This search concerns 12 magnesium-doped crystals that contain nitrogen, of which one with a change in volume per atom within 0.080 % of -0.511 % is to be found. Each candidate is evaluated separately in the unnamed plane-wave code with PBEsol. The following values of distance to the site's neighbours were taken from earlier calculations on the candidates.

| candidate | crystal structure | defect | mean distance to neighbours (Å) |
|---|---|---|---|
| HfN | rock salt | Mg-doped, cell of 54 atoms | 2.224 |
| GaN | zinc blende | Mg-doped, cell of 32 atoms | 2.041 |
| Y2ScInN4 | C2/m | Mg-doped, cell of 32 atoms | 2.354 |
| GaAl3N4 | Pm | Mg-doped, cell of 32 atoms | 2.044 |
| Sc2InN3 | P-3m1 | Mg-doped, cell of 48 atoms | 2.288 |
| Hf3N4 | I-43d | Mg-doped, cell of 56 atoms | 2.352 |
| Sc5InSbN5 | P3m1 | Mg-doped, cell of 36 atoms | 2.108 |
| Al2GaInN4 | Cm | Mg-doped, cell of 32 atoms | 2.060 |
| YSc3AlN5 | Cm | Mg-doped, cell of 30 atoms | 2.289 |
| Mn3AgN | P-4m2 | Mg-doped, cell of 30 atoms | 2.014 |
| YScIn2N4 | R-3m | Mg-doped, cell of 32 atoms | 2.299 |
| ZnSiN2 | I-42d | Mg-doped, cell of 40 atoms | 2.055 |

In earlier results for magnesium-doped crystals that contain nitrogen, the distance to the site's neighbours and the change in volume per atom mostly move in opposite directions: a larger distance to the site's neighbours goes with a smaller change in volume per atom. This trend is used in selecting the next candidate.

1. The search begins with Mg-doped GaN, giving 0.758 %.
2. To bring the value down, the search moved to a larger distance to the site's neighbours: Mg-doped Sc2InN3, with 2.288 Å, gave -0.708 %.
3. Joining the last two results by a straight line, the target corresponds to a distance to the site's neighbours of approximately 2.255 Å. The calculation for Mg-doped HfN, the nearest remaining candidate at 2.224 Å, gave -0.297 %.

The search was ended without a match. On the basis of the results so far and the rule that guided the search, the wanted crystal is expected to have a distance to the site's neighbours between 2.224 Å and 2.288 Å, but none of the untried candidates falls in that range. The closest result was obtained for Mg-doped Sc2InN3, at -0.708 %.